In this example we had 8 crystals of space group I4mm that contain germanium and wanted to find one with a bulk modulus of 72 GPa, within 1 GPa. We calculated the bulk modulus with HSE06 in the unnamed plane-wave code, one candidate at a time.

The mean nearest-neighbour distance of each candidate was already known from earlier calculations. We listed these values in the table below.

```
candidate  mean nearest-neighbour distance (Å)
SrAuGe3                                 2.7490
SrAgGe3                                 2.7865
SrCuGe3                                 2.6568
WSiGe                                   2.6131
SrPdGe3                                 2.6729
BaAuSi2Ge                               2.7168
BaAl2AuGe                               2.7609
BaIn2AuGe                               2.8587
```

Our choice was guided by earlier results for crystals of space group I4mm that contain germanium. In those, a larger mean nearest-neighbour distance had mostly come with a lower bulk modulus.

1. We began with SrAgGe3 and obtained a bulk modulus of 62 GPa.
2. The last value was too low, so we looked for a smaller mean nearest-neighbour distance. With 2.7490 Å, SrAuGe3 fit, and it gave 72 GPa.

Its result fell within the tolerance of the target, and we ended the search after two runs.